### Finding a set Debye temperature among crystals of space group C2 that contain nitrogen

This entry searches 9 crystals of space group C2 that contain nitrogen for one with a Debye temperature of 579 K, within 10 K. Candidates are calculated one by one with PET-OMat-S in UPET 0.3.1.

The volume per atom of each candidate is known from earlier calculations. The table lists them.

| candidate | volume per atom (Å³) |
|---|---|
| Ta4Nb2CN2 | 13.755 |
| Ta3Nb3C5N | 12.210 |
| Ta3Nb3PN5 | 11.910 |
| Ta2Nb3N5 | 11.050 |
| Ge3Sn3N8 | 13.485 |
| Sc3Al2InN6 | 10.777 |
| Mg3ZnC4N8 | 14.125 |
| Si3Ge3N8 | 10.671 |
| Ta2Nb4CN2 | 13.863 |

For crystals of space group C2 that contain nitrogen, earlier results indicate that the Debye temperature is mostly lower where the volume per atom is larger. The search uses this to decide which candidate to try. Ta2Nb3N5 is calculated first. It gives 673 K. Above the target. A larger volume per atom is needed, so Ta3Nb3PN5 comes next, with 11.910 Å³. Its result is 573 K. That matches 579 K. Search done after two runs.